## Setting the strain along [1-100] under uniaxial stress to obtain a given band gap for Ga2O3 (R-3c)

We ask at which strain along [1-100] under uniaxial stress the band gap of Ga2O3 (R-3c) reaches 5.024 eV within 0.020 eV, and answer this with RS-DDH calculations in VASP. Before these calculations, the crystal structures are relaxed with r2SCAN. We compute this quantity only at 0, +1.5, +3 and +4.5 %.

A first calculation at 0 % gives 5.359 eV. Because the first run sits at an extreme setting and its value exceeds the target, every remaining candidate lies on one side. The next run uses +1.5 % and yields 5.258 eV.

A linear estimate from the last two runs puts the target near +5.0 %, so we run at +4.5 %, the closest available setting, and obtain 5.011 eV. With this value inside the tolerance around the target of 5.024 eV, the search concludes.